Finding the share of Ge replaced by C at which Si4Ge3Sn (P3m1) reaches a target density of states near the Fermi level

Calculations with PBE in the unnamed plane-wave code are used to find the share of Ge replaced by C that brings the density of states near the Fermi level of Si4Ge3Sn (P3m1) to 0.269 states/eV per atom, within 0.010 states/eV per atom. Calculations can be done at 0, 33.3, 50, 83.3 and 100 % and at no other setting.

The first run, at 0 %, gives 0.081 states/eV per atom. A value that is too low at the outermost setting leaves a single direction open. The search therefore continues with 50 % and obtains 0.203 states/eV per atom. A linear estimate from the last two runs puts the target at about 77 %. The nearest available setting, 83.3 %, gives 0.250 states/eV per atom. By a linear estimate from the last two runs, the target lies at about 97 %. The next run is at 100 %, the nearest available setting, and gives 0.274 states/eV per atom. The result lies close enough to 0.269 states/eV per atom, so the search stops after four runs.